## The pressure required for a set density in Al6CoCu4Ru (P2/m)

The task is to determine the pressure that brings the density of Al6CoCu4Ru (P2/m) to 5.744 g/cm³, allowing a deviation of 0.010 g/cm³. Each run is a PW91 calculation in SIESTA. Consider only 0, 1.5, 3, 4.5 and 6 GPa, since runs at any other setting are not possible here.

The run at 0 GPa returns 5.670 g/cm³. The current result is too low. It is known that pressure raises the density. The search therefore moves to 3 GPa, which gives 5.806 g/cm³. A linear estimate based on the last two runs gives about 1.6 GPa. At 1.5 GPa, the nearest available setting, the result is 5.739 g/cm³. Since this agrees with the target 5.744 g/cm³ within the tolerance, the search stops here.